Among 9 crystals that contain lead, one with an elastic constant C12 of 34 GPa, within 2 GPa, was sought. Candidates were calculated one after another with PBE+D3(BJ) in the unnamed plane-wave code. Each candidate's mean nearest-neighbour distance, as obtained in earlier calculations, is given in the following table.

| candidate | structure | mean nearest-neighbour distance (Å) |
|---|---|---|
| PtPbS4 | P-3m1 | 2.5447 |
| PbO | P4/nmm | 2.3406 |
| ZnPbI4 | R-3m | 3.0490 |
| MnPbI4 | R-3m | 3.0652 |
| CdPbI4 | R-3m | 3.1215 |
| CaPb3I8 | P-3m1 | 3.1745 |
| PtPb2 | P-3m1 | 2.7963 |
| CdPbI4 | P3m1 | 3.1212 |
| SiPbS4 | P-4m2 | 2.3442 |

Earlier results for crystals that contain lead showed that those with a larger mean nearest-neighbour distance mostly had a lower elastic constant C12. This trend guided the choice of candidates.

The first calculation, for ZnPbI4, returned 20 GPa. The result lay below the target. The next candidate, PtPb2, had a smaller mean nearest-neighbour distance (2.7963 Å) and gave 35 GPa. This crystal met the target, so the search stopped here.